The aim is to find, among 10 films that contain magnesium, one with a density of states near the Fermi level of 0.360 states/eV per atom within 0.030 states/eV per atom. Candidates are calculated one by one using LDA in VASP.

The mean nearest-neighbour distance of each candidate is known from earlier calculations and is listed below.

```
candidate            crystal structure                     film  mean nearest-neighbour distance (Å)
Mg2SeO(001)                          –   8 Å, Se at the surface                                 2.35
MgTiB4(11-20)                   P6/mmm                    7.5 Å                                 1.90
Ba2SrMg3Sc3Cd3(110)                  –   8 Å, Ba at the surface                                 3.03
MgSn(100)                            –  11 Å, Mg at the surface                                 2.90
MgAg(11-20)                       R-3m                    7.5 Å                                 2.78
MgB2(11-20)                     P6/mmm                    7.6 Å                                 1.90
MgAl2Ru3(110)                        –  12 Å, Mg at the surface                                 2.55
SrCa2Mg3Sc3Cd3(110)                  –   8 Å, Ca at the surface                                 2.99
Mg3Sn(0001)                   P6_3/mmc                    5.1 Å                                 3.08
Mg2Sn(10-10)                     P-62m                   19.4 Å                                 3.05
```

In earlier results for films that contain magnesium, crystals whose mean nearest-neighbour distance is larger mostly have a density of states near the Fermi level that is higher as well. This trend steers the search. The calculation for Mg3Sn(0001), the first candidate, yields a density of states near the Fermi level of 0.540 states/eV per atom. Too high. The next choice is MgSn(100), whose mean nearest-neighbour distance of 2.90 Å is smaller, and it yields 0.441 states/eV per atom. The last two results, joined by a straight line, indicate a mean nearest-neighbour distance of around 2.75 Å. The closest candidate still available is MgAg(11-20) (2.78 Å). Its result is 0.416 states/eV per atom. Drawing a straight line through the two most recent results points to a mean nearest-neighbour distance near 2.51 Å. We therefore try MgAl2Ru3(110) (2.55 Å) and obtain 1.049 states/eV per atom. Unexpectedly, MgAl2Ru3(110) moves the result away from the target, indicating that more than the mean nearest-neighbour distance is at work. Further candidates are therefore calculated. As the value exceeds the target, a crystal with a smaller mean nearest-neighbour distance is chosen next. This is MgTiB4(11-20), at 1.90 Å, and the result is 0.351 states/eV per atom. As this falls within the tolerance, the search ends with this crystal after five runs.